This section determines the biaxial strain in its plane at which the mean nearest-neighbour distance of Hf3Se5S (single layer) reaches 2.6455 Å, within 0.0009 Å. The question is answered by calculations with PBE in GPAW 26.7.0. For this purpose, computations are limited to the values 0, +0.8, +1.6 and +2.4 %.

At 0 %, the first run produces a value of 2.6271 Å. The result so far is too low. The relation that stretching a crystal usually moves its atoms apart determines the side on which the search continues, and the calculation at +1.6 % yields 2.6395 Å. A straight line through the last two runs reaches the target at about +2.37 %. The nearest available setting is +2.4 %, which gives 2.6457 Å. This value lies within the tolerance, and the search concludes.